Calculations with PBE in VASP determine the biaxial strain in its plane that brings the maximum zone-centre phonon frequency without LO shift of GeS (single layer) to 327 cm⁻¹ within 1 cm⁻¹. The available settings are limited to -2, -1, 0, +1 and +2 %.

Run 1 at 0 %: 330 cm⁻¹. Too high. One run does not show which way to go, so a second run at -2 %: 324 cm⁻¹. A straight line through the last two runs reaches the target at about -1.0 %. The nearest available setting, -1 %, gives 327 cm⁻¹. That matches 327 cm⁻¹ within tolerance, and the search stops here, after three runs.